There are 14 crystals that contain germanium to choose from. The aim is a volume per atom of 8.55 Å³, within 0.50 Å³. Candidates are calculated one after the other with PW91 in VASP. Below, the candidates appear with their known mean atomic mass.

```
candidate    structure  mean atomic mass (u)
TaNi6SiGe          P-6                    70
MgAu4Ge          P-6m2                   147
HfTi3Si2Ge2         Pm                    65
ZnGeN2          Pmc2_1                    42
ZrHfSiGeO8        Pmmm                    42
TaGe2           P6_222                   109
Si3GeO8           P2/m                    24
SiGe              Pmma                    50
ZrSiGe2O8         Pmmm                    33
GeO2            rutile                    35
WMoGe              R3m                   117
GeSb2Te4         I-4m2                   118
LaRu2Ge2        I4/mmm                    97
W2MoSi4Ge2          C2                    80
```

Earlier results for crystals that contain germanium show a pattern. Those with a higher mean atomic mass mostly have a larger volume per atom. This guides the choice of candidates. The search starts with WMoGe, which gives 16.22 Å³. The value is too high. A lower mean atomic mass is called for, so HfTi3Si2Ge2 comes next (65 u). The result is 16.25 Å³. This result for HfTi3Si2Ge2 runs against the rule of thumb. Other factors besides the mean atomic mass play a part. The search proceeds. Since the value is too high, the next candidate should have a lower mean atomic mass. For Si3GeO8 (24 u), the result is 8.44 Å³. The result matches the target of 8.55 Å³. This crystal is the one sought.